Locating a target density for BiSbO4 (Cmmm) by varying the strain along [010] under uniaxial stress

At what strain along [010] under uniaxial stress does the density of BiSbO4 (Cmmm) come to 7.581 g/cm³, within a tolerance of 0.007 g/cm³? This is settled by calculations at the PET-MAD-S 1.6 level in UPET 0.3.1. Calculations are, however, available only at 0, +0.8, +1.6 and +2.4 %, so the answer must be drawn from these settings alone.

The calculation at 0 % returns 7.626 g/cm³. It is known that stretching a crystal usually lowers its density. As the result obtained so far is too high, the search moves accordingly to +0.8 %, where the value is 7.578 g/cm³. As this is within the tolerance of the target, the search is complete, having required two runs in all.